Task: find the pressure at which the Fermi velocity of Li2AuGe (F-43m) reaches 10.150 ×10⁵ m/s, within 0.020 ×10⁵ m/s. Calculations with PBEsol in VASP 6.6.1 answer this. The available settings are 0, 1.5, 3 and 4.5 GPa, and nothing in between can be run.

A first calculation at 0 GPa returns 9.861 ×10⁵ m/s. Already at an end of the range, the first run gave a value that is too low. That leaves settings on one side only. Next is 1.5 GPa, which gives 9.971 ×10⁵ m/s. The last two results, joined by a straight line, point to about 3.9 GPa. At 4.5 GPa, the closest setting, the value is 10.163 ×10⁵ m/s. Close enough to 10.150 ×10⁵ m/s. The search stops after three runs.